**Which of the sheets that contain indium has the wanted band gap**

The search covers 13 sheets that contain indium. The goal is a band gap of 0.5 eV, within 0.1 eV. Each candidate is calculated in turn with r2SCAN+D3(BJ) in VASP. Earlier calculations give the mean nearest-neighbour distance for each candidate. They are listed below.

| candidate | form | mean nearest-neighbour distance (Å) |
|---|---|---|
| In2SbI | 2 layers | 2.922 |
| InTe | 3 layers | 2.814 |
| Ga2InTeSe2 | single layer | 2.531 |
| In6Te2Se3S | 2 layers | 2.651 |
| GaIn5Te3Se3 | single layer | 2.637 |
| Ga3InSe4 | 2 layers | 2.474 |
| In6Se5S | 2 layers | 2.614 |
| GaInSe2 | parallel, Se over Se | 2.555 |
| GaInS3 | 2 layers | 2.328 |
| Ga5InSe6 | single layer | 2.464 |
| In4Te2SeS | single layer | 2.699 |
| InS | single layer | 2.521 |
| In2SeS | turned 180°, S over Se | 2.583 |

Earlier results for sheets that contain indium show that a larger mean nearest-neighbour distance mostly goes with a smaller band gap. This guides the choice among the candidates.

The search starts with Ga3InSe4, whose band gap is 1.8 eV. The value is too high. So the next pick is InTe, whose mean nearest-neighbour distance is larger, at 2.814 Å. It gives 1.1 eV. The result lies above the target. Next is In2SbI, with a larger mean nearest-neighbour distance of 2.922 Å. It gives 0.5 eV. This crystal meets the target of 0.5 eV. The search stops here.